## A search over the biaxial strain in the (0001) plane for the volume per atom of AlPO4 (P3_121)

The volume per atom of AlPO4 (P3_121) depends on the biaxial strain in the (0001) plane, and the task is to find the setting at which it equals 12.651 Å³ within 0.030 Å³. All calculations use CHGNet 0.3.0+D3(BJ) in the chgnet package. Runs can be carried out only at -1.6, -0.8, 0, +0.8 and +1.6 %, so the answer has to be found among these settings.

The search begins at 0 %, where the result is 12.813 Å³.

So far the value is too high. Since stretching a crystal usually gives it more volume, the next setting should lie on the side that corrects this, and -0.8 % was chosen. It gave 12.639 Å³.

This is within the tolerance, and the search ends here after two runs.

By interpolation between the calculated results, exactly 12.651 Å³ would correspond to a setting of about -0.745 %.